Here the task is to find, among 10 crystals of space group C2/m, a crystal whose density is 6.81 g/cm³, with a tolerance of 0.20 g/cm³. Each candidate is calculated separately with revPBE, running SIESTA 5.4.2. I already know the mean atomic mass of all candidates. Here it is:

| candidate | mean atomic mass (u) |
|---|---|
| FeNi3 | 58.0 |
| Sr2HfTiN4 | 57.2 |
| Co2NiS4 | 43.5 |
| MgSiO3 | 20.1 |
| Zr5C2N3 | 52.2 |
| Al3Ga | 37.7 |
| Al2Ga2SnO8 | 33.9 |
| TiO2 | 26.6 |
| Sr2HfMoN4 | 63.2 |
| Ti3NbO8 | 30.4 |

Among crystals of space group C2/m, a higher mean atomic mass has mostly gone with a higher density in earlier results, so I let that steer the search. My first choice is MgSiO3, with a result of 3.45 g/cm³. Too low, then. I move to Co2NiS4, whose mean atomic mass is higher at 43.5 u, and get 4.93 g/cm³. The value falls short, so I look for a higher mean atomic mass and pick FeNi3, at 58.0 u. Its result is 8.46 g/cm³. A linear estimate from the last two runs gives a mean atomic mass of about 51.2 u. The closest candidate still available is Zr5C2N3, at 52.2 u, and it comes out at 6.83 g/cm³. This is near enough to 6.81 g/cm³, and I take this crystal as the one sought.